At which biaxial strain in its plane does the effective electron mass of Sc2TeSe2 (single layer) come to 0.534 mₑ, within 0.004 mₑ? This is determined with GLLB-SC in GPAW. All calculations were performed on structures relaxed with PBE. Calculations are available for -1.5, -0.75, 0, +0.75 and +1.5 % only.

The first calculation, at 0 %, results in 0.548 mₑ. The value exceeds the target, but the direction of change cannot be told from a single run. A further run at +0.75 % gives 0.571 mₑ. A straight line through the last two runs reaches the target at about -0.46 %. The nearest available setting, -0.75 %, gives 0.526 mₑ. No available setting gives a value within the tolerance. The target of 0.534 mₑ lies between the results for -0.75 % and 0 %, which are neighbours. Of these, -0.75 % is closer, at 0.526 mₑ, and a linear estimate places the target at about -0.48 %.

Each run described above is listed in the table, in order of execution.

```
strain (%)  electron mass (mₑ)
0                        0.548
0.75                     0.571
-0.75                    0.526
```